We search 10 crystals that contain aluminium for one with a minimum direct gap of 2.6 eV, within 0.1 eV, and calculate each candidate in turn with PBE in CP2K. The following table gives the volume per atom of the candidates, taken from earlier calculations.

```
candidate           volume per atom (Å³)
La2TaAlO7 (Cmmm)                  14.724
Sc2AlGaN4 (Pm)                    12.788
Al4InSb5 (R3m)                    31.622
YScAl2N4 (P-42m)                  13.416
AlGaIn2AsP3 (Pmm2)                24.370
AlInB2P4 (Amm2)                   17.085
Al3Sb2As (P3m1)                   28.091
AlB2N3 (I-4m2)                     7.396
MgAl2C2 (P-3m1)                   11.640
AlGaBN3 (P3m1)                     9.517
```

Earlier results for crystals that contain aluminium suggest a rule of thumb. If the volume per atom is larger, the minimum direct gap is mostly smaller, and this steers the search.

We start with Al4InSb5, which gives 0.6 eV. Too low, so we pick La2TaAlO7, with a smaller volume per atom of 14.724 Å³, and get 0.8 eV. The value falls short, and AlB2N3 (volume per atom 7.396 Å³, which is smaller) comes next, giving 3.6 eV. A straight line through the last two results puts the target at a volume per atom of about 10.013 Å³. Of the crystals left, AlGaBN3 comes nearest, with 9.517 Å³. It gives 3.2 eV. Fitting a straight line to the last two results gives about 12.698 Å³ for the volume per atom. The closest candidate left is Sc2AlGaN4 (12.788 Å³), which yields 2.7 eV. This is the crystal we look for, and no further candidates are needed.